**Finding the biaxial strain in the (0001) plane at which GeSe (R3m) reaches a target mean nearest-neighbour distance**

For GeSe (R3m), the biaxial strain in the (0001) plane is varied until the mean nearest-neighbour distance comes to 2.682 Å, within 0.002 Å. The calculations use PBEsol in VASP 6.6.1. The available settings are -1, 0, +1 and +2 %, and runs at any other setting are not possible.

Run 1, at +2 %: 2.699 Å. The current value is too high. Since stretching a crystal usually moves its atoms apart, the next run uses +1 %, which gives 2.682 Å. This is within the tolerance, and the search ends after two runs.